The task: find among 11 germanium-doped crystals that contain silicon one whose substitution energy is -0.347 eV, within 0.050 eV. I worked through the candidates one at a time with PET-OMat-S in UPET. For each candidate, the distance to the site's neighbours is known from earlier calculations. Here are the values.

```
candidate  crystal structure                      defect  mean distance to neighbours (Å)
PdPt3Si4                  Pm  Ge-doped, cell of 32 atoms                           2.6760
CoNiSi4               P4/nmm  Ge-doped, cell of 48 atoms                           2.5836
FeCo2Si              Heusler  Ge-doped, cell of 32 atoms                           2.4762
Si3Se2O4                  C2  Ge-doped, cell of 27 atoms                           1.8098
CoNi3Si8                Cmmm  Ge-doped, cell of 24 atoms                           2.5818
Cr3Si                  Pm-3n  Ge-doped, cell of 32 atoms                           2.5529
LaMg4Si3              P4/mmm  Ge-doped, cell of 32 atoms                           2.7499
HfCo2Si2              I4/mmm  Ge-doped, cell of 25 atoms                           2.3188
Pt2Si                 I4/mmm  Ge-doped, cell of 24 atoms                           2.5467
Mg2Pd3Si                R-3m  Ge-doped, cell of 24 atoms                           2.5198
Be4NiSi                F-43m  Ge-doped, cell of 24 atoms                           2.2247
```

Among germanium-doped crystals that contain silicon, earlier results suggest that a larger distance to the site's neighbours mostly goes with a lower substitution energy. That gave me a way to choose.

The search opens with Ge-doped Pt2Si, whose substitution energy turns out to be 1.003 eV. That is too high, so next comes a crystal with a larger distance to the site's neighbours: Ge-doped LaMg4Si3, with 2.7499 Å. It gives -0.341 eV. That value is what I was looking for, so the search ends with this crystal.